The task: find the share of Zn replaced by Mg at which Zn2CdO3 (R3) has an effective electron mass of 0.23 mₑ, to within 0.01 mₑ. We compute with PBEsol in Quantum ESPRESSO 7.5. Runs are possible at 25, 50, 75 and 100 %, and at no other setting.

We begin with 25 %. The result is 0.12 mₑ. Since the first run sits at the end of the range and falls short, the next step goes the only way left. We try 75 % and obtain 0.23 mₑ. With this run the target 0.23 mₑ is met within the tolerance. The search is complete after two runs.